## A search among crystals that contain iridium for a given c-axis Drude plasma energy

The task is to find, among 12 crystals that contain iridium, a crystal with a c-axis Drude plasma energy of 5.4 eV, within 0.2 eV. Candidates are calculated one at a time with r2SCAN in the unnamed plane-wave code.

Values of Fermi velocity for all candidates are available from previous calculations:

| candidate | mean Fermi velocity (×10⁵ m/s) |
|---|---|
| NiIr3 (P4/mmm) | 4.55 |
| Al2CuIr (P4/mmm) | 7.40 |
| AgRhIr2 (P3m1) | 4.67 |
| CuPtIrRu (P3m1) | 4.24 |
| TiCuIrW (P4mm) | 2.70 |
| Cu2RhIr (P3m1) | 3.84 |
| NbIr (P4/mmm) | 6.45 |
| IrRu (P4/mmm) | 7.13 |
| PtRhIr2 (I4/mmm) | 4.55 |
| NbRhIr2 (P4/mmm) | 6.41 |
| TiAl2Ir (I-4m2) | 4.79 |
| IrRu (P4/nmm) | 6.67 |

Earlier results for crystals that contain iridium show that a higher Fermi velocity mostly comes with a higher c-axis Drude plasma energy. This trend guides the choice of candidates.

The calculation for IrRu (P4/nmm), chosen first, gives a c-axis Drude plasma energy of 9.0 eV.

The result is too high. The next candidate, Cu2RhIr, has a lower Fermi velocity (3.84 ×10⁵ m/s) and gives 5.4 eV.

This lies inside the tolerance, which identifies this crystal as the one sought.